For Ta5CN4 (R-3m), the pressure was sought at which the lattice parameter a equals 3.065 Å to within 0.001 Å, using SevenNet 0.13.0 with SevenNet-l3i5. Only the settings 0, 1.5, 3 and 4.5 GPa can be used for the runs.

The search was started at 0 GPa, where a value of 3.077 Å was obtained.

It is known that pressure usually shortens the lattice parameters. Because the current value is too high, 1.5 GPa was chosen next, and it yielded 3.073 Å.

Joining the last two results by a straight line puts the target at roughly 4.5 GPa. At 4.5 GPa, the nearest available setting, the result was 3.065 Å.

The target is thus reached at 4.5 GPa, with 3.065 Å, after three runs.